### Finding the pressure that gives SrHfTi2O6 (R32) a chosen volume per atom

The question is at which pressure the volume per atom of SrHfTi2O6 (R32) reaches 11.533 Å³. A tolerance of 0.020 Å³ is allowed. Calculations with SevenNet-0 in SevenNet 0.13.0 answer it. Only the following settings can be computed: 0, 1.5, 3 and 6 GPa.

A run at 1.5 GPa comes first. It returns 11.643 Å³. The value so far is too high. We know that pressure lowers the volume per atom. The next setting is therefore 6 GPa. It gives 11.312 Å³.

The linear estimate from the last two runs is about 3.0 GPa. We run the nearest setting, 3 GPa. The result is 11.527 Å³. This is within the tolerance. The search ends.

Below is the complete list of runs, in the order in which they were done.

| pressure (GPa) | volume per atom (Å³) |
|---|---|
| 1.5 | 11.643 |
| 6 | 11.312 |
| 3 | 11.527 |